Searching films that contain aluminium for a target electron affinity

Which of 14 films that contain aluminium has an electron affinity of 2.61 eV, within 0.06 eV? We calculate the electron affinity with revPBE in GPAW, one candidate at a time. These calculations use structures relaxed earlier with PBE. From earlier calculations, the candidates have the following band gaps:

| candidate | crystal structure | film | band gap (eV) |
|---|---|---|---|
| AlIn2As3(11-20) | P3m1 | 8.5 Å | 1.1 |
| Al2O3(100) | C2/m | 5.8 Å | 4.3 |
| AlGaInP3(010) | Cm | 8.0 Å | 1.5 |
| Al2GaAs3(100) | – | 8 Å, As at the surface | 1.2 |
| AlIn3P4(010) | Cm | 4.1 Å | 2.1 |
| AlInAsP(11-20) | R3m | 8.2 Å | 1.4 |
| GaAlSb2(11-20) | R3m | 8.8 Å | 0.8 |
| Y2Al2SeO5(11-20) | – | 11 Å, Se at the surface | 2.8 |
| AlGa4P5(100) | Imm2 | 5.8 Å | 0.6 |
| AlInSbP(11-20) | R3m | 6.4 Å | 0.2 |
| AlCuTe2(110) | I-42d | 4.3 Å | 2.0 |
| AlGaSbP(11-20) | P3m1 | 6.2 Å | 0.6 |
| Al4GaAs2P3(100) | Imm2 | 5.9 Å | 0.4 |
| AlGa2P2N(100) | Imm2 | 5.5 Å | 0.3 |

The choice follows a trend seen in earlier results for films that contain aluminium. Those with a larger band gap mostly have a smaller electron affinity.

The search begins with AlGaInP3(010), whose electron affinity is 3.92 eV. The value is too high. Next comes Y2Al2SeO5(11-20), with a larger band gap of 2.8 eV, and it gives 4.06 eV. The result for Y2Al2SeO5(11-20) moves away from the target, against the rule of thumb, so the band gap does not decide everything. Since the value is too high, we choose Al2O3(100), whose band gap is larger at 4.3 eV. Its result is 2.58 eV. The result matches the target of 2.61 eV within the tolerance. This is the crystal the search looks for.